This search goes through 11 crystals of three elements, calculating one effective hole mass at a time with PBEsol in VASP, until one comes within 0.06 mₑ of 1.92 mₑ.

The table below collects the band gap of the candidates, taken from earlier calculations.

```
candidate,band gap (eV)
Lu2SO2 (Ima2),2.20
Ti3SnSe8 (P-4),0.86
MgZnSe2 (Pca2_1),1.91
ZrSi3O8 (Immm),3.10
Mg3ZnSe4 (Cm),2.01
MgGeN2 (I-42d),2.60
ScCu3S3 (R-3),0.93
ZnHgS2 (R3m),0.35
Ga3AlN4 (R3m),2.13
SrHF (half-Heusler),4.39
Cd3PbSe4 (R3m),0.90
```

The choice of candidate is guided by earlier results for crystals of three elements, in which a larger band gap mostly came with a larger effective hole mass.

First, we calculate SrHF. The result is 5.49 mₑ. That is too high. Moving to a smaller band gap, we take ZnHgS2, whose band gap is 0.35 eV. Its result is 0.15 mₑ. Drawing a straight line through the previous two points, the target should be near a band gap of 1.69 eV. The nearest remaining candidate is MgZnSe2, at 1.91 eV, which gives 0.39 mₑ. Since the result is below the target, we look for a larger band gap. ZrSi3O8, at 3.10 eV, gives 1.57 mₑ. The search ends without finding the crystal. As the rule guiding the search and the results so far suggest, its band gap should be between 3.10 eV and 4.39 eV. No candidate that has not yet been tried lies in this interval. Of the crystals computed, ZrSi3O8 gave the closest value, 1.57 mₑ.